This search covers 16 crystals of four elements. The target is an effective hole mass of 1.473 mₑ, within 0.090 mₑ. LDA calculations in CP2K are run for one candidate at a time. The atomic positions and cell shapes were taken from a prior PBEsol relaxation. Earlier calculations give the minimum direct gap for every candidate. The following table lists them.

| candidate | structure | minimum direct gap (eV) |
|---|---|---|
| ZnCdSn2O6 | R3 | 1.19 |
| AlGa3In4N8 | P-4 | 0.62 |
| Ga4InAs2P3 | Cm | 0.60 |
| Cs2Sn2Br3Cl3 | P4mm | 0.74 |
| MgCdSn2O6 | R3 | 1.67 |
| Al2Ga3Sb4As | Cm | 0.37 |
| Ti2CdSnO6 | R3 | 1.86 |
| Al3Ga3In2N8 | Pm | 1.17 |
| YSc2Al3N6 | C2 | 1.59 |
| YSc3Al2N6 | C2/m | 0.35 |
| YAlIn2N4 | P3m1 | 0.84 |
| YAl2GaN4 | P-42m | 2.60 |
| AlGa4BN6 | P3m1 | 2.51 |
| Ge2SnTe2Se | P3m1 | 0.37 |
| YSc2InN4 | I-4m2 | 0.63 |
| SiGeAs2O | Cc | 0.98 |

Among crystals of four elements, a larger minimum direct gap mostly goes with a larger effective hole mass. The search uses this rule to choose the next candidate.

The calculation for Ti2CdSnO6 comes first. It yields 2.736 mₑ.

Too high, so we move to a smaller minimum direct gap. The candidate is Cs2Sn2Br3Cl3, at 0.74 eV. The calculation yields 0.148 mₑ.

The target is estimated at a minimum direct gap of about 1.31 eV by a straight line through the last two points, and ZnCdSn2O6, with 1.19 eV, is the closest remaining choice. It gives 2.448 mₑ.

A straight line through the last two results puts the target at a minimum direct gap of about 1.00 eV. Of the crystals left, SiGeAs2O comes nearest with 0.98 eV, and it gives 0.518 mₑ.

From a linear estimate through the last two points, the target lies at a minimum direct gap of about 1.08 eV. Al3Ga3In2N8, at 1.17 eV, comes closest and returns 0.610 mₑ.

The search ends here without a match. The results so far and the search rule place the wanted crystal at a minimum direct gap between 1.17 eV and 1.19 eV. None of the untried candidates has a minimum direct gap in that range. The closest result was that of Al3Ga3In2N8, at 0.610 mₑ.